We want the minimum direct gap of Cu2O (Pn-3m) to equal 0.85 eV, within 0.01 eV. The setting we vary is the pressure. Each run is an LDA+U calculation in SIESTA 5.4.2. All structures had been relaxed in advance. That relaxation used PBEsol, a different method. Keep in mind that only a few settings are available. They are 0, 3, 6 and 9 GPa.

Let us start with 9 GPa. The result is 0.95 eV.

The first run sat at one end of the range of settings, and its result came out too high. That leaves settings on one side only. The next run, at 3 GPa, gives 0.84 eV.

We have hit the target within the tolerance. The search is over.

Interpolating between our results gives a more precise estimate. The value 0.85 eV would be reached at roughly 3.55 GPa.